This section describes a search among 9 crystals of space group Pmm2 for a shear modulus of 151 GPa, within a tolerance of 2 GPa. Each candidate was calculated in turn with SevenNet-l3i5 as implemented in SevenNet 0.13.0. Below, the candidates are listed together with their volume per atom from earlier calculations.

```
candidate   volume per atom (Å³)
Cu5PdSn2                   14.78
Al3BSb2As2                 24.23
TaMoC2                     10.93
CaTi2PbO6                  13.64
NiCu5Sn2                   14.13
Sr2ZrHfO6                  14.55
Ti2WMoSi4                  14.92
FeCoNi                     11.05
BeCdSeS                    21.43
```

Among crystals of space group Pmm2, a larger volume per atom mostly goes with a lower shear modulus, according to earlier results. This guides which candidate to try next.

A first calculation for Ti2WMoSi4 gives 59 GPa. Too low a value calls for a smaller volume per atom. The next candidate is TaMoC2, at 10.93 Å³, and it gives 151 GPa. That matches the target of 151 GPa, so this is the crystal sought, found after two runs.